# Finding a target longitudinal speed of sound among crystals of space group P-6m2

Which of 9 crystals of space group P-6m2 has a longitudinal speed of sound of 6.506 km/s, within 0.080 km/s? I calculate the longitudinal speed of sound with PET-OMat-S in UPET 0.3.1, one candidate at a time. The mean atomic mass of each candidate is already known and listed below.

```
candidate,mean atomic mass (u)
LaSc7,57
ZrCo6Si2Ge4,61
In3Ni6Cu2Ag,78
HfAlC2,57
Al6NiRu,40
LaCdGe,108
Ta2Nb3N5,71
Ta2W3N5,98
Co3Ag,71
```

Earlier results for crystals of space group P-6m2 show that those with a higher mean atomic mass mostly have a lower longitudinal speed of sound. I use this to choose the next candidate.

Starting with LaSc7, I find 4.609 km/s.

I need a higher value, so I go to a crystal with a lower mean atomic mass. For Al6NiRu, with 40 u, I get 6.471 km/s.

That fits 6.506 km/s within the tolerance, and the search ends after two runs.